# Estimated Vickers hardness of crystals that contain nitrogen: selection of a candidate

The question is which of 11 crystals that contain nitrogen has an estimated Vickers hardness within 1 GPa of 4 GPa. PET-OMAD-S calculations in UPET 0.3.1 are done for one candidate at a time. Values of the volume per atom from earlier calculations are available for the candidates and are summarised below.

| candidate | structure | volume per atom (Å³) |
|---|---|---|
| Al3AsN2 | I-4m2 | 13.7 |
| Ga4As3N | P-43m | 19.4 |
| Al4Ga4Sb6PN | I-42m | 24.8 |
| AlGa2AsPN | C222_1 | 17.1 |
| Al2GaIn3N6 | P31m | 13.1 |
| B8P7N | P3m1 | 10.8 |
| GaInN2 | R3m | 13.4 |
| Si3Ge2SnN8 | Pm | 12.0 |
| AlGa2In2N5 | C222_1 | 12.7 |
| Ga3AsPN | P3m1 | 17.8 |
| AlGa2As2N | I-4m2 | 18.4 |

Among crystals that contain nitrogen, a larger volume per atom has mostly gone together with a lower estimated Vickers hardness in earlier results, and the choice was made accordingly. The first candidate is Al3AsN2, with an estimated Vickers hardness of 8 GPa. Because the result is too high, AlGa2AsPN is calculated next, as its volume per atom of 17.1 Å³ is larger. It gives 9 GPa. Contrary to the rule of thumb, AlGa2AsPN gives a value further from the target, so volume per atom is not the only factor. Since the value is too high, the next candidate should have a larger volume per atom. AlGa2As2N (18.4 Å³) is chosen and gives 6 GPa. A straight line through the last two results puts the target at a volume per atom of about 19.3 Å³. Of the crystals left, Ga4As3N comes nearest, at 19.4 Å³, and gives 7 GPa. For Ga4As3N, the result moved away from the target despite the rule of thumb. This indicates that volume per atom alone is not decisive. Since the value is too high, the next candidate should have a larger volume per atom. Al4Ga4Sb6PN (24.8 Å³) is chosen and gives 4 GPa. The result for Al4Ga4Sb6PN, 4 GPa, meets the target of 4 GPa. In total five runs were needed.